This section determines the strain along [100] under uniaxial stress required for SiGeO4 (Cmmm) to reach a density of 5.22 g/cm³ within 0.01 g/cm³. All runs were performed in VASP at the PBEsol level. Runs can be carried out at -1.6, -0.8, 0, +0.8 and +1.6 % and at no other settings.

Starting at -0.8 % gave 5.32 g/cm³.
As the result is too high and stretching a crystal usually lowers its density, the search was moved accordingly. With 0 %, 5.29 g/cm³ was obtained.
From a straight line through the last two points, the target is expected at approximately +1.87 %, so the nearest available setting, +1.6 %, was used next, giving 5.22 g/cm³.
This lies within the tolerance, and the search was completed.